The aim here is to find the strain along [100] under uniaxial stress for which Ta2Nb2AsP3 (C2) has a volume per atom of 16.505 Å³, to within 0.020 Å³. Calculations were carried out with GPAW at the PBE level. Runs are available at -2, -1, 0, +1 and +2 % and at no other settings.

At +1 %, the calculated value is 16.446 Å³.

Because stretching a crystal usually gives it more volume, a result that is too low points towards +2 %. The calculation at that setting gives 16.538 Å³.

Although the target of 16.505 Å³ is bracketed by the results for the adjacent settings +1 % and +2 %, both lie outside the tolerance. Of the two, +2 % gives the closer value, 16.538 Å³. Linear interpolation suggests that the target would be reached at roughly +1.6 %.